Using UPET 0.3.1 with PET-OMat-S, we search for the biaxial strain in the (001) plane at which ZrHf2NbO8 (Pmm2) has a volume per atom of 11.610 Å³, to within 0.030 Å³. Runs can be done at -2, -1, 0, +1 and +2 %, but not at any setting in between or beyond.

We start at 0 % and get 11.247 Å³. So far the value is too low. Since stretching a crystal usually gives it more volume, the next setting to try is +2 %, which gives 11.608 Å³. This result is close enough, so no further runs are needed.